The aim is the share of Cu replaced by Al that brings the density of Cu (fcc) to 5.758 g/cm³ within 0.300 g/cm³. The calculations use PET-OMAD-S in UPET 0.3.1. Calculations are available only at 0, 25, 50, 75 and 100 %.

At 0 %, the first calculation yields 9.323 g/cm³.

At the extreme setting the first result was too high, which leaves settings on one side only. The next run, at 50 %, gave 5.790 g/cm³. This result lies within the tolerance, which ends the search after two runs.